Finding the share of S replaced by Se at which Na2S3 (Cmc2_1) reaches the wanted density

I search for the share of S replaced by Se that gives Na2S3 (Cmc2_1) a density of 3.700 g/cm³, within 0.080 g/cm³. The runs use PBEsol in GPAW. Keep in mind that the setup allows 0, 16.7, 66.7, 83.3 and 100 % and nothing else.

My first run is at 0 %. It gives 2.301 g/cm³. A value below the target came from the very first run, which used an extreme setting. Only the settings on the opposite side are left, and 16.7 % is tried next, giving 2.630 g/cm³. Drawing a straight line through the last two results, I expect the target near 71 %. I run the nearest available setting, 66.7 %, and get 3.402 g/cm³. The linear estimate from the last two runs puts the target at about 86 %. At 83.3 %, the closest setting I can use, the value is 3.677 g/cm³. This meets the target 3.700 g/cm³ within the tolerance, so no further runs are needed.

Here are all of those runs in one table, in the order I made them.

| share replaced (%) | density (g/cm³) |
|---|---|
| 0 | 2.301 |
| 16.7 | 2.630 |
| 66.7 | 3.402 |
| 83.3 | 3.677 |